**Ag (fcc): finding the biaxial strain in the (110) plane that gives the wanted volume per atom**

The task: find the biaxial strain in the (110) plane at which Ag (fcc) has a volume per atom of 17.458 Å³, within 0.030 Å³. We use r2SCAN in GPAW for each run. The calculations can be done at -1.5, -0.75, 0, +0.75 and +1.5 %. No other settings are available.

Our first setting is 0 %. It gives 17.326 Å³.

The last value was too low. Since stretching a crystal usually gives it more volume, the right move is toward +0.75 %. The result there is 17.456 Å³. That falls within the tolerance. We are done after two runs.